# Finding the biaxial strain in the (001) plane that gives Si3Sn (P-4m2) the wanted density

I need the biaxial strain in the (001) plane at which Si3Sn (P-4m2) has a density of 3.670 g/cm³, with a tolerance of 0.007 g/cm³. To find it I ran r2SCAN calculations in the unnamed code at several settings. Runs are available only at -1.6, -0.8, 0, +0.8 and +1.6 %.

Starting point: 0 %, with a result of 3.597 g/cm³.

Status: the value is too low. From physics, stretching a crystal usually lowers its density. I therefore ran −1.6 % next, which returned 3.669 g/cm³.

That is within tolerance, so I stopped there.